The aim is to find the biaxial strain in the (001) plane at which the density of Al2Cu (I4/mmm) reaches 4.47 g/cm³, within 0.01 g/cm³. Calculations with PBEsol in GPAW answer this. The calculations are available only at the following settings: -1.2, 0, +1.2 and +2.4 %.

At +2.4 %, the result is 4.42 g/cm³.

The last result was too low. The correction follows from the fact that stretching a crystal usually lowers its density. The next run was made at +1.2 %. This gave 4.47 g/cm³.

This value is within the tolerance. The search ends after two runs.